At which pressure does the lattice thermal conductivity at 300 K of LaLuO3 (P3m1) reach 6.1 W/(m K), within 0.3 W/(m K)? I answer this with PBEsol calculations in VASP. My calculations cover 0, 3, 6 and 12 GPa and nothing else.

Starting at 6 GPa, I get 7.2 W/(m K). The result lies above the target, but the direction is not yet clear from one run, so I try 3 GPa. That gives 6.0 W/(m K). That is close enough to the target of 6.1 W/(m K), and the search ends here. Exactly 6.1 W/(m K) would correspond to about 3.25 GPa, interpolated between the runs.